The task for NiPtSiGe (Pmn2_1) is to find the biaxial strain in the (001) plane that brings its mean nearest-neighbour distance to 2.4308 Å, within 0.0010 Å, using PET-OMat-S calculations in UPET 0.3.1. Available settings for the runs: -1.2, 0, +1.2 and +2.4 %, and no others.

First run at 0 %: 2.4242 Å.

Because stretching a crystal usually moves its atoms apart, a value that is too low means stepping toward +2.4 %. Result: 2.4337 Å.

From the last two runs, a linear estimate gives roughly +1.7 %. The closest setting that can be run is +1.2 %, and it yields 2.4286 Å.

Between the neighbouring settings +1.2 % and +2.4 % the result passes 2.4308 Å, but neither run lands within tolerance. Best available is +1.2 % (2.4286 Å). Interpolating linearly gives about +1.7 %.

Runs so far, in chronological order:

```
strain (%)	mean nearest-neighbour distance (Å)
0	2.4242
2.4	2.4337
1.2	2.4286
```